In this exercise I search 11 films that contain titanium for an ionisation energy of 5.0 eV, within 0.1 eV, calculating one candidate at a time with PBE in VASP 6.6.1. Before starting, I list the band gap of the candidates, which earlier calculations have already provided.

| candidate | crystal structure | film | band gap (eV) |
|---|---|---|---|
| TiSnSe4(110) | Imma | 8.0 Å | 0.3 |
| SrZrTiPbO6(100) | I-4 | 8.6 Å | 2.5 |
| LiLaTiO4(100) | P4/nmm | 5.6 Å | 1.9 |
| Zr3Ti3Se4O8(001) | – | 8 Å, Se at the surface | 1.0 |
| Hf3Ti2O10(001) | – | 8 Å, Ti at the surface | 2.1 |
| MgTi2O5(001) | Cmcm | 15.2 Å | 2.2 |
| ZrTiPb2O6(010) | Amm2 | 4.0 Å | 1.5 |
| TiCu4S4(001) | I-42m | 5.3 Å | 0.7 |
| RbNaTiF6(110) | F-43m | 12.0 Å | 4.2 |
| Sc2TiSiO7(010) | Cm | 13.2 Å | 3.7 |
| Mg2Ti3O8(100) | C2/m | 14.6 Å | 2.6 |

For films that contain titanium, a larger band gap has mostly gone with a higher ionisation energy in earlier results, and this guides my choice.

1. I begin the search with Mg2Ti3O8(100) and obtain 5.8 eV.
2. I need a lower value, so I go to a crystal with a smaller band gap. For ZrTiPb2O6(010), with 1.5 eV, I get 4.9 eV.

With this result I have found the crystal I was looking for.